The task was to find the pressure at which the lattice parameter a of MoS2 (P6_3/mmc) reached 3.1567 Å, within 0.0020 Å. This was determined with rev-vdW-DF2 calculations in Quantum ESPRESSO 7.5. Only the settings 0, 1.5, 3 and 4.5 GPa were available for runs.

Run one was done at 0 GPa and gave 3.1698 Å. Because pressure usually shortens the lattice parameters, and because the value so far was too high, the search continued with 1.5 GPa. This run gave 3.1565 Å. That value lay within the tolerance, and the search was closed. Interpolated between the runs, exactly 3.1567 Å would have been reached at about 1.48 GPa.